### Shear strain between [100] and [001] and the band gap of Cu2ZnSnSe4 (I-4)

This search looked for the shear strain between [100] and [001] that brought the band gap of Cu2ZnSnSe4 (I-4) to 0.78 eV, within 0.01 eV, using HSE06 calculations in VASP 6.6.1. The crystal structures had been relaxed with r2SCAN before these calculations. No runs were possible at settings other than 0, +1.5, +3 and +4.5 %.

The search began at 0 %, which gave 0.80 eV. Starting from an extreme setting gave a value that was too high. With every remaining setting on one side, +1.5 % was tried next, and the result was 0.78 eV. That value was close enough to 0.78 eV, and the search stopped there, having taken two runs.